# Mean nearest-neighbour distance of HfTiO4 (P2_1) as a function of biaxial strain in the (001) plane

The aim here is to find the biaxial strain in the (001) plane at which HfTiO4 (P2_1) has a mean nearest-neighbour distance of 1.971 Å, give or take 0.001 Å. Each run uses PBEsol in VASP. For this, the options are -2.25, -1.5, -0.75 and 0 %, with nothing outside that list.

At 0 %, the first result is 1.985 Å.

The value so far is too high. Since stretching a crystal usually moves its atoms apart, the next run uses -1.5 %, which gives 1.971 Å. This result is within tolerance, and the search is done.